Using PBE in CP2K, we calculate the electron affinity of 14 films with (110) faces that contain selenium one by one until one reaches 4.773 eV, within 0.070 eV.

Previous calculations provide the band gap of each candidate. They are listed in the table below.

| candidate | crystal structure | film | band gap (eV) |
|---|---|---|---|
| CdSe(110) | zinc blende | 8.8 Å | 1.39 |
| ZnSe(110) | zinc blende | 4.1 Å | 2.42 |
| Cd3Se2S(110) | Cmc2_1 | 12.7 Å | 1.37 |
| InCuSe2(110) | I-42d | 4.2 Å | 1.23 |
| YPbPSe(110) | P4/mmm | 8.9 Å | 0.20 |
| HgSe(110) | zinc blende | 4.4 Å | 1.17 |
| GaCuSe2(110) | I-42d | 10.0 Å | 0.84 |
| Hg3Te2Se(110) | – | 14 Å, Se at the surface | 0.16 |
| PtSnSe4(110) | Imma | 8.2 Å | 0.34 |
| KAg3Se2(110) | C2/m | 12.7 Å | 1.48 |
| HgCdSe2(110) | Pmn2_1 | 11.4 Å | 0.70 |
| Sb4Te3Se3(110) | C2/m | 7.0 Å | 0.82 |
| Zn2TeSe(110) | – | 9 Å, Se at the surface | 1.32 |
| Li3PSe2S2(110) | Fmm2 | 14.4 Å | 2.04 |

Within films with (110) faces that contain selenium, the electron affinity has mostly been smaller where the band gap is larger, according to earlier results. This rule, limited to films with (110) faces that contain selenium, steers the choice of candidates.

The first candidate is Li3PSe2S2(110), with an electron affinity of 3.949 eV.

Since the result lies below the target, we turn to a crystal with a smaller band gap. This is InCuSe2(110), at 1.23 eV, and it gives 4.067 eV.

That is too low, so the next candidate has a smaller band gap: PtSnSe4(110), with 0.34 eV. It gives 5.089 eV.

A linear estimate through the last two results gives a band gap of about 0.62 eV. Next is HgCdSe2(110), with 0.70 eV, the closest among the remaining candidates. The result is 4.808 eV.

This crystal meets the target of 4.773 eV, and the search stops after four runs.